To find which of 11 single layers reaches an in-plane Young's modulus of 289 N/m (within 6 N/m), I ran r2SCAN in the unnamed code on one candidate after another. Earlier calculations give the mean nearest-neighbour distance of each candidate, listed in the table below.

| candidate | mean nearest-neighbour distance (Å) |
|---|---|
| NbSnS4 | 2.5008 |
| Al3Ga2InTe6 | 2.6081 |
| In6TeSe3S2 | 2.6199 |
| WSeS | 2.4535 |
| WMoTe4 | 2.7424 |
| La2Se2O | 2.6519 |
| AlClO | 2.0076 |
| BN | 1.4434 |
| Y2Se2O | 2.5079 |
| Al2SeS | 2.3822 |
| CdPb2Br6 | 2.8626 |

Earlier results for single layers suggest that the in-plane Young's modulus is mostly lower when the mean nearest-neighbour distance is larger. That guided my choice. For WSeS, my first candidate, the in-plane Young's modulus is 136 N/m. The value is too low, so BN is tried next for its smaller mean nearest-neighbour distance of 1.4434 Å. It gives 291 N/m. This is the one, and the search ends here.